The maximum zone-centre phonon frequency without LO shift was to come to 318 cm⁻¹, within 10 cm⁻¹, for one of 13 crystals that contain antimony. The candidates were calculated singly with TPSS in VASP.

Each candidate's mean atomic mass, known beforehand, is given in the table below.

```
candidate              mean atomic mass (u)
BaSb2 (P6/mmm)                       126.95
In3SbP2 (I-4m2)                       88.03
AlGaSbP (Pmm2)                        62.36
AlSb (wurtzite)                       74.37
Ga2SbAs (P-4m2)                       84.03
GaAlSb2 (P-4m2)                       85.06
Al2SbAs (R3m)                         62.66
GaSb (zinc blende)                    95.74
LaSb (rock salt)                     130.34
TaFeSb (half-Heusler)                119.52
Ba2AgSb (Heusler)                    126.07
Al2SbAs (P-4m2)                       62.66
Al4SbAs3 (P-43m)                      56.81
```

The choice was guided by earlier results for crystals that contain antimony, in which a higher mean atomic mass mostly went with a lower maximum zone-centre phonon frequency without LO shift.

First, Al2SbAs (R3m) was calculated: 351 cm⁻¹.

This was too high, so a crystal with a higher mean atomic mass came next: Ga2SbAs, whose mean atomic mass was 84.03 u. It gave 224 cm⁻¹.

The value was below the target. A lower mean atomic mass was needed, and AlSb, at 74.37 u, gave 316 cm⁻¹.

That result was within the tolerance, and the search among the crystals ended with this one.